### Finding the pressure that gives CaZn2P2 (P-3m1) a chosen minimum direct gap

This section searches for the pressure that gives CaZn2P2 (P-3m1) a minimum direct gap of 1.056 eV, within 0.020 eV, using LDA in FLEUR MaX-R8.1. The relaxation of the structures was carried out with PBEsol, before the calculations reported here. The available settings are 0, 5, 10 and 20 GPa. Calculations at any other setting cannot be requested.

The search begins with a run at 20 GPa, which gives 1.306 eV. With the first result too high and the first setting already at the edge of the range, there is only one direction left to search. Running 10 GPa next gives 1.157 eV. From a straight line through the last two points, the target should lie near 3.2 GPa. The nearest setting we can use is 5 GPa, and it gives 1.056 eV. This meets the target within the tolerance, and the search is complete after three runs.